## Searching crystals of four elements for a target band gap

Using HSE03 in VASP, candidates from 11 crystals of four elements are calculated one after the other until one has a band gap within 0.2 eV of 1.1 eV. Relaxation of the structures was done separately, with r2SCAN, ahead of these runs.

For guidance, the table gives the known mean atomic mass of every candidate.

```
candidate	structure	mean atomic mass (u)
AlCuSeS	Pmm2	50.4
Ba2ScTaO6	P4/mmm	59.7
KScTi2O6	Amm2	27.6
Sr2ZrSnO6	I4/m	48.1
AlGa2B3N6	Cm	23.6
GaInSbP3	P3m1	66.5
Ba2NbBiO6	Amm2	67.3
YScAl2N4	P4mm	30.5
ScCuSn2O6	Amm2	44.2
RbKTiCl6	F-43m	42.8
Hg4TeSe2S	Cm	140.0
```

For crystals of four elements, past results show a higher mean atomic mass usually together with a smaller band gap. Candidates are picked accordingly. First candidate: RbKTiCl6, with a band gap of 3.2 eV. Above target, so the next pick is Ba2NbBiO6, whose mean atomic mass, 67.3 u, is higher. Result: 1.0 eV. Close enough to 1.1 eV. This crystal is the one, found after two runs.